At which thickness of a film with (11-20) faces does the minimum direct gap of MgO (wurtzite) come to 3.69 eV, within 0.01 eV? The following runs with r2SCAN in VASP 6.6.1 settle this. Calculations are available only at the following settings: 6.6, 9.9, 13.2 and 16.5 Å.

The first run, at 13.2 Å, gives 3.81 eV. The value is too high. With only one run we cannot tell the direction, so we try 6.6 Å next and get 3.68 eV. With that, the target is reached within the tolerance and the workflow stops.